Screening crystals that contain germanium for a prescribed maximum zone-centre phonon frequency without LO shift

Which of 10 crystals that contain germanium has a maximum zone-centre phonon frequency without LO shift of 488.00 cm⁻¹, within 20.00 cm⁻¹? Candidates are calculated one at a time with PBEsol in VASP 6.6.1. The volume per atom of each candidate is known from earlier calculations. The values are listed below.

```
candidate  structure  volume per atom (Å³)
SiGe             R3m                21.220
TiWGe2          Pmm2                15.389
Si3Ge5         P-43m                21.614
Ge7C           P-43m                20.006
GeO2            C2/c                15.707
GeSe2          I-42d                26.826
ZrGeO4            Pc                10.539
GeSnS4           I-4                25.430
HfGeS         P4/nmm                16.862
HfGeO4        P4/mmm                 9.943
```

We rely on a trend found in earlier results for crystals that contain germanium. A larger volume per atom there mostly comes with a lower maximum zone-centre phonon frequency without LO shift. This trend informs which candidate to try.

The first candidate is Si3Ge5, with a maximum zone-centre phonon frequency without LO shift of 399.73 cm⁻¹. Since the value is too low, Ge7C is taken next for its smaller volume per atom of 20.006 Å³. The result is 488.39 cm⁻¹. This crystal is the one that was sought. Its value matches the target of 488.00 cm⁻¹ within the tolerance.